Here we look for the strain along [0001] under uniaxial stress at which the density of YSc2N3 (P-3m1) equals 4.886 g/cm³, within 0.006 g/cm³, based on PBE calculations in VASP. Runs are available only at the following settings: -2, -1, 0, +1 and +2 %.

The search starts at 0 %, which gives 4.857 g/cm³. The value so far is too low. Since stretching a crystal usually lowers its density, the next setting to try is −2 %, and it gives 4.917 g/cm³. From a straight line through the two latest results, the target should be reached at roughly −1.0 %. At −1 %, the nearest setting available, the result is 4.888 g/cm³. This result is close enough to the target of 4.886 g/cm³, and the search stops after three runs.

The following table gathers every run described so far, listed in the order they were done.

```
strain (%)  density (g/cm³)
0                     4.857
−2                    4.917
−1                    4.888
```